### Determination of the share of Te replaced by Se that yields a target lattice parameter a in CaTe (rock salt)

This section determines the share of Te replaced by Se at which the lattice parameter a of CaTe (rock salt) equals 6.007 Å to within 0.020 Å, using PBEsol calculations in GPAW. Within the present scheme, calculations are possible exclusively at 0, 50, 75 and 100 %.

The search begins at 0 %, where the value is 6.298 Å. The search began at an extreme of the available settings. The value obtained there was too high, which leaves only settings on one side. Of these, 75 % is taken next and gives 5.995 Å. Since this is within the tolerance, the search terminates here, having required two runs. Interpolation between the runs places the setting for exactly 6.007 Å at about 72.0 %.